This section describes a search among 11 crystals of space group P-6m2 for a volume per atom of 20.38 Å³, within a tolerance of 0.50 Å³. Each candidate was calculated in turn with rev-vdW-DF2 as implemented in VASP 6.6.1.

We list below the mean atomic mass of all candidates, which is known beforehand.

| candidate | mean atomic mass (u) |
|---|---|
| WTeS | 114.50 |
| HfMoPb2S4 | 102.14 |
| TaTeSe | 129.17 |
| Mo2P3 | 56.96 |
| TaMo3Te6S2 | 108.21 |
| Ga2NCl | 47.23 |
| KSn2AsBr2 | 85.21 |
| VMoP2I2 | 77.11 |
| ZrWTe4 | 130.91 |
| WAsF | 92.59 |
| WMoSb2I2 | 129.52 |

In earlier results for crystals of space group P-6m2, the mean atomic mass and the volume per atom mostly rise together, so that a higher mean atomic mass goes with a larger volume per atom. We use this to pick candidates.

The search begins with WTeS. Its volume per atom is 21.39 Å³. This is too high, so the next candidate should have a lower mean atomic mass. We chose TaMo3Te6S2, with a mean atomic mass of 108.21 u, which gives 23.64 Å³. The rule of thumb fails for TaMo3Te6S2, whose result lies further from the target. The mean atomic mass alone does not determine the outcome, so we proceed with further candidates. Since the result is too high, we moved to a lower mean atomic mass and calculated KSn2AsBr2 (85.21 u), obtaining 30.90 Å³. Here the rule of thumb does not hold: KSn2AsBr2 moves the result away from the target. Other factors besides the mean atomic mass evidently matter, and the search continues. Since the result is too high, we moved to a lower mean atomic mass and calculated Ga2NCl (47.23 u), obtaining 20.38 Å³. With this result, the crystal is identified after four runs.